### Finding the thickness of a film with (10-10) faces that gives AlN (wurtzite) the wanted surface energy

At which thickness of a film with (10-10) faces does AlN (wurtzite) have a surface energy of 2.129 J/m²? We accept a deviation of 0.002 J/m². The calculations use PBE in VASP 6.6.1. The available settings are 5.4, 8.1, 10.8 and 13.5 Å. No other values can be used.

The first run is at 8.1 Å. It gives 2.104 J/m².

This is too low. One run does not show which way to go. So we make a second run at 5.4 Å. It gives 1.970 J/m².

That was the wrong direction. The next run is at 10.8 Å, on the other side. It gives 2.126 J/m².

The last step went the right way, but not far enough. We go further, to 13.5 Å. This gives 2.130 J/m².

This is close enough to 2.129 J/m². We stop after four runs.